To find the biaxial strain in the (100) plane for which the mean nearest-neighbour distance of IrSnO4 (Cmmm) equals 2.0309 Å within 0.0008 Å, we run a series of PBE calculations in VASP 6.6.1. We can run calculations at 0, +1, +2 and +3 %, and at no other settings.

We start at 0 %, which gives 2.0253 Å.

It is well established that stretching a crystal usually moves its atoms apart. With the current value too low, the sensible next choice is +2 %, and it yields 2.0358 Å.

A linear estimate from the last two results puts the target near +1.1 %. We therefore run at +1 %, the closest available setting, and obtain 2.0307 Å.

With the result inside the tolerance around the target of 2.0309 Å, the search is complete.